**Candidates from crystals of four elements with a prescribed minimum direct gap**

We sought, among 11 crystals of four elements, a crystal with a minimum direct gap of 0.994 eV, within 0.100 eV. The minimum direct gap was calculated for one candidate at a time with PBEsol in VASP.

The table below gives the formation energy of each candidate, taken from earlier calculations.

| candidate | formation energy (eV/atom) |
|---|---|
| LaAl2GaO6 (R3) | -2.85 |
| LaTi2AgO6 (P4/mmm) | -2.84 |
| Mg2Cd2HgS5 (R3m) | -0.84 |
| Al3GaInSb5 (Imm2) | -0.10 |
| LaLuAl2O6 (P-3m1) | -3.23 |
| Mg2ScNbO6 (P4/mmm) | -2.52 |
| Ga3InB2P6 (P3m1) | -0.09 |
| Na2MgGeO4 (Pmm2) | -1.90 |
| BaSrZr2O6 (Imm2) | -3.39 |
| Ba2VBiO6 (I4/m) | -2.39 |
| CdPbTeS (P3m1) | -0.31 |

Previous results for crystals of four elements show a general tendency for the minimum direct gap to be smaller when the formation energy is higher, and candidates were chosen with this in mind.

The first candidate is Ga3InB2P6, for which the minimum direct gap comes out at 0.157 eV.

This is too low, so a crystal with a lower formation energy was chosen next: Mg2Cd2HgS5, with a formation energy of -0.84 eV/atom. It gives 0.872 eV.

The result is under the target, so we moved to Na2MgGeO4, a crystal with a lower formation energy (-1.90 eV/atom). Its value is 0.341 eV.

For Na2MgGeO4, the value departs from the target instead of approaching it. The formation energy alone therefore does not account for the trend. Since the result is too low, a candidate with a lower formation energy was selected, namely Mg2ScNbO6 (-2.52 eV/atom), which gives 1.694 eV.

From the last two results, a linear estimate gives a formation energy of approximately -2.20 eV/atom. Among the candidates not yet calculated, Ba2VBiO6 (-2.39 eV/atom) is nearest, and its value is 0.902 eV.

This crystal meets the requirement, and no further candidates were examined.